## Finding the biaxial strain in the (001) plane that gives Ba2SrSn3O9 (P4/mmm) a set volume per atom

The task is to set the biaxial strain in the (001) plane so that the volume per atom of Ba2SrSn3O9 (P4/mmm) is 14.119 Å³, give or take 0.050 Å³. We use rigid-ion Morse calculations in LAMMPS. The runs are limited to -3, -1.5, 0, +1.5 and +3 %.

At −1.5 %, the first run gives 13.581 Å³. It is known that stretching a crystal usually gives it more volume. The current value is too low, so the next setting was 0 %. This run gave 13.848 Å³.

We draw a straight line through the last two results. It meets the target at about +1.5 %. So we run at +1.5 %, the closest available setting, and get 14.124 Å³. This is within the tolerance of the target, so the search ends.